The question is at which strain along [010] under uniaxial stress the density of Ge2Sb2Te5 (Cm) reaches 6.27 g/cm³, within 0.01 g/cm³. Calculations with PBEsol in Quantum ESPRESSO answer it. Runs could be performed at -2.4, -1.2, 0, +1.2 and +2.4 % and at no other settings.

The first run, at -1.2 %, gives 6.41 g/cm³. The result is too high, and because stretching a crystal usually lowers its density, the search moves to 0 %, where the value is 6.35 g/cm³. Drawn through the last two runs, a straight line meets the target at about +1.6 %. The next run is at +1.2 %, the nearest setting, and gives 6.28 g/cm³. The search thus ends after three runs, the target of 6.27 g/cm³ being met within the tolerance.

The runs described above are listed below in the order in which they were made.

| strain (%) | density (g/cm³) |
|---|---|
| -1.2 | 6.41 |
| 0 | 6.35 |
| 1.2 | 6.28 |